SiO2 (rutile): vary thickness of a film with (100) faces until the electron affinity is 3.899 eV (tolerance 0.010 eV). Calculated with PBEsol using Quantum ESPRESSO 7.5. Runs are available only at 6.3, 10.5, 14.7 and 18.9 Å.

Run 1, at 14.7 Å: 3.841 eV. Below target, direction unknown from one point. Second run at 18.9 Å gives 3.821 eV. Wrong way. Try 6.3 Å: 4.054 eV. Target lies between the results at 6.3 Å and 14.7 Å. Next run at 10.5 Å: 3.895 eV. This is within the tolerance around the target of 3.899 eV, so the search ends here after four runs.

Run list, in order of execution:

| thickness (Å) | electron affinity (eV) |
|---|---|
| 14.7 | 3.841 |
| 18.9 | 3.821 |
| 6.3 | 4.054 |
| 10.5 | 3.895 |